This search looked for the strain along [100] under uniaxial stress at which CuSnO2 (P4mm) had a Fermi velocity of 3.403 ×10⁵ m/s, within 0.010 ×10⁵ m/s. All runs used PBE+D3(BJ) in VASP 6.6.1. Calculations were possible only at -3, -2, -1 and 0 %, so the search was restricted to these settings.

The first run, at -3 %, gave 3.510 ×10⁵ m/s. The first result, obtained at the end of the available range, was too high. Only one direction was left to search, and -1 % was tried next. It gave 3.438 ×10⁵ m/s.

From the last two runs, a linear estimate placed the target near 0.0 %. We used the closest available setting, 0 %, and obtained 3.379 ×10⁵ m/s. The results for -1 % and 0 % lay on opposite sides of 3.403 ×10⁵ m/s, and these two settings are next to each other in the list, so no further setting was left to try. Neither result was within the tolerance. The closest was 0 %, giving 3.379 ×10⁵ m/s, and a straight-line estimate between them came to about -0.4 %.

The following table records every run, in the sequence in which it was done.

```json
[
  {"strain (%)": -3, "mean Fermi velocity (×10⁵ m/s)": 3.510},
  {"strain (%)": -1, "mean Fermi velocity (×10⁵ m/s)": 3.438},
  {"strain (%)": 0, "mean Fermi velocity (×10⁵ m/s)": 3.379}
]
```